The lattice parameter b of IrMo (Pmma) as a function of share of Ir replaced by Co

Calculations with r2SCAN, performed in VASP 6.6.1, are used to determine the share of Ir replaced by Co at which the lattice parameter b of IrMo (Pmma) equals 2.6566 Å to within 0.0050 Å. Calculations are available only at the following settings: 0, 37.5, 62.5, 75 and 100 %.

A first calculation is made at 0 % and returns 2.7642 Å. The first run used the extreme setting, and the value it gave is too high. Only settings on one side of the range remain, so 62.5 % is tried next. It gives 2.6691 Å. A straight line through the last two results reaches the target at about 71 %. The nearest available setting, 75 %, gives 2.6555 Å. This agrees with the target of 2.6566 Å within the tolerance, and the search ends after three runs.